A screen of crystals with the wurtzite structure by minimum optical phonon frequency

This page records a search among 11 crystals with the wurtzite structure for a minimum optical phonon frequency of 115.15 cm⁻¹ (tolerance 7.00 cm⁻¹). Each candidate was calculated individually with r2SCAN as implemented in VASP 6.6.1.

The following table lists the bulk modulus of each candidate, taken from earlier calculations.

\begin{tabular}{lr}
\hline
candidate & bulk modulus (GPa) \\
\hline
MgS & 60.9 \\
TaN & 264.2 \\
AlSb & 55.7 \\
MgSe & 50.4 \\
AlP & 90.8 \\
BP & 170.5 \\
SiSn & 63.6 \\
HgSe & 49.7 \\
LaN & 92.5 \\
MgO & 124.2 \\
SiC & 228.3 \\
\hline
\end{tabular}

The selection is guided by earlier results for crystals with the wurtzite structure: in these, a higher bulk modulus mostly goes with a higher minimum optical phonon frequency.

Starting with MgS, the result is 93.12 cm⁻¹. The next candidate is AlP, selected for its higher bulk modulus of 90.8 GPa, since the previous value was too low. Its result is 112.57 cm⁻¹. This crystal meets the target within the tolerance and is the one sought.